Target mean nearest-neighbour distance of TaSiC2 (P6_3mc): scan over biaxial strain in the (0001) plane

We searched for the biaxial strain in the (0001) plane that brought the mean nearest-neighbour distance of TaSiC2 (P6_3mc) to 1.968 Å, within 0.001 Å, using PBEsol calculations in GPAW 26.7.0. The available settings were 0, +1.2, +2.4 and +3.6 %, and no runs were made at other values.

A first run was made at +2.4 %. It gave 1.977 Å.

So far the value had been too high. It is established that stretching a crystal usually moves its atoms apart, so 0 % was chosen for the next run, and it gave 1.958 Å.

Drawing a straight line through the last two results gave about +1.3 % for the target. The run at +1.2 %, the nearest possible setting, gave 1.968 Å.

That result was close enough to 1.968 Å, so the search stopped after three runs.